The aim here is to find the biaxial strain in the (001) plane at which TaNbCN (P4/mmm) has a strain normal to the plane of −0.88 %, give or take 0.09 %. Each run uses r2SCAN in GPAW 26.7.0. For this, the options are -2.4, -1.2, +1.2 and +2.4 %, with nothing outside that list.

The first run, at +1.2 %, gives −0.43 %. So far the result is too high, and a crystal that is stretched in a plane usually gets thinner across it. That points to +2.4 %, and the run there gives −0.83 %. This is close enough to −0.88 %, and the search ends.